**Searching crystals that contain barium for one with the wanted band gap**

Among 11 crystals that contain barium, the aim was to find one whose band gap is 0.94 eV, give or take 0.10 eV. Each candidate was calculated in turn with MS2, using GPAW 26.7.0. The structures had already been relaxed with PBE before any of these calculations. We already have the mean atomic mass for all of them, as listed here.

\begin{tabular}{lrr}
\hline
candidate & structure & mean atomic mass (u) \\
\hline
BaCu2PI & I4mm & 84.46 \\
BaCd2Sb2 & P-3m1 & 121.13 \\
Ba2SeS3 & P1 & 74.97 \\
Ba2HfTiO6 & Fm-3m & 59.70 \\
Ba2CaTeO6 & I4/m & 53.83 \\
BaIr2B2 & I4/mmm & 108.68 \\
BaSe2 & C2/c & 98.42 \\
Ba2ClOF & Cmme & 69.02 \\
BaCd2As2 & P-3m1 & 102.40 \\
BaSrSO & P4/mmm & 68.25 \\
BaCd2P2 & P-3m1 & 84.82 \\
\hline
\end{tabular}

Among crystals that contain barium, a higher mean atomic mass usually goes with a smaller band gap, at least in earlier results. That steered which candidates I picked.

Ba2HfTiO6 was calculated first and gave a band gap of 2.71 eV.

Being above the target, this pointed towards a higher mean atomic mass, so I took BaCd2P2 next, with a mean atomic mass of 84.82 u, and got 0.99 eV.

This crystal fits the target, so no further candidates needed checking.